We search for the biaxial strain in the (100) plane at which the mean nearest-neighbour distance of WMoN2 (Pmm2) reaches 2.148 Å within 0.002 Å, computing each run with MACE-MPA-0 in MACE 0.3.16. We restrict the calculations to the settings -3, -2, -1 and 0 %, since the setup admits no others.

We begin with a run at 0 %. It gives 2.162 Å.
So far the value is too high. We know that stretching a crystal usually moves its atoms apart. The next run therefore uses -2 % and returns 2.143 Å.
The runs at -2 % and 0 % enclose the target. We place the next run at -1 % and get 2.152 Å.
The target of 2.148 Å lies between the results for the neighbouring settings -2 % and -1 %, but neither result falls within the tolerance. The closest is -1 % with 2.152 Å. A straight line between the two results reaches the target at about -1.4 %.

We collect every run from the steps above in the following table, in the order of execution.

```
strain (%)  mean nearest-neighbour distance (Å)
0                                         2.162
-2                                        2.143
-1                                        2.152
```